At which pressure does the lattice parameter a of TaVN2 (P-6) come to 5.001 Å, within 0.002 Å? This is determined here with PET-OMAD-S calculations carried out in UPET. Runs can be carried out only at 0, 1.5, 3, 4.5 and 6 GPa, so the answer has to be found among these settings.

Starting at 0 GPa, the calculation returns 5.037 Å. So far the value is too high. Since pressure usually shortens the lattice parameters, the next setting should lie on the side that corrects this, and 1.5 GPa was chosen. It gave 5.027 Å.

A straight line through the last two results reaches the target at about 5.4 GPa. The nearest available setting is 6 GPa, which gives 5.001 Å. The value now agrees with the target of 5.001 Å within the tolerance, and the search is complete after three runs.